## A screen of crystals of space group Fm-3m that contain oxygen for a chosen minimum direct gap

We search 12 crystals of space group Fm-3m that contain oxygen for a minimum direct gap of 2.46 eV, within 0.08 eV, and calculate the minimum direct gap for one candidate at a time with PBEsol in VASP 6.6.1.

Earlier calculations supply the formation energy for all candidates, and I list them here.

| candidate | formation energy (eV/atom) |
|---|---|
| Ba3WO6 | −2.6924 |
| Ba2NaIO6 | −1.9789 |
| Ca2ZrTiO6 | −3.2180 |
| Ba2MgWO6 | −2.8788 |
| K2TaPO6 | −2.2795 |
| Ba2TaAlO6 | −3.1171 |
| Sr2NbInO6 | −2.6938 |
| Ca2AlBiO6 | −2.2639 |
| Na2TaNbO6 | −2.6478 |
| Sr2VGaO6 | −2.6604 |
| BaSrHf2O6 | −3.4786 |
| Ba2SbPO6 | −2.2317 |

Among crystals of space group Fm-3m that contain oxygen, a higher formation energy mostly goes with a smaller minimum direct gap, according to earlier results. This guides which candidate I pick next. We start with Sr2NbInO6, whose minimum direct gap comes out at 3.74 eV. Since the last value is too high, the next candidate is Ba2NaIO6, with a higher formation energy of −1.9789 eV/atom. We obtain 2.45 eV. That is close enough to 2.46 eV, and the search ends with this crystal.